**Finding the biaxial strain in the (0001) plane that sets the density of YFeO3 (P6_3/mmc)**

The question is at which biaxial strain in the (0001) plane the density of YFeO3 (P6_3/mmc) reaches 5.202 g/cm³, within 0.008 g/cm³. Calculations with PBEsol in Quantum ESPRESSO 7.5 answer it. Runs are available only at 0, +1.5, +3 and +4.5 %.

The first run, at 0 %, gives 5.248 g/cm³.

The last result was too high. The next setting was chosen on the side indicated by a known effect. That effect is that stretching a crystal usually lowers its density. With +1.5 %, the value is 5.202 g/cm³.

This value lies close enough to the target of 5.202 g/cm³. The search is complete.